A search among crystals that contain aluminium for a specified volume per atom

Which of 10 crystals that contain aluminium has a volume per atom of 16.04 Å³, within 0.30 Å³? The volume per atom is calculated for one candidate at a time with LDA in ABINIT 10.8.3. The candidates and their mean atomic mass, which is already known, are given below.

```
candidate          mean atomic mass (u)
TaAlSi2O8 (I-4m2)                    33
ScAlPd2 (Heusler)                    71
InAlN2 (P-6m2)                       42
YAlIn2N4 (Cmmm)                      50
Al3AsP2 (P3m1)                       36
Al3BN4 (P3m1)                        18
AlPO4 (P3_121)                       20
Al3GaO6 (R3)                         25
GaAlN2 (R3m)                         31
TaAl3 (P4/mmm)                       65
```

In earlier results for crystals that contain aluminium, the mean atomic mass and the volume per atom mostly rise together, so that a higher mean atomic mass tends to accompany a larger volume per atom. This informs the choice of candidate.

The first result, for InAlN2, is 12.25 Å³. The value lies below the target. Moving to a higher mean atomic mass, the next choice is TaAl3 (mean atomic mass: 65 u), with the result 15.96 Å³. This is the crystal that was sought, and the search ends here.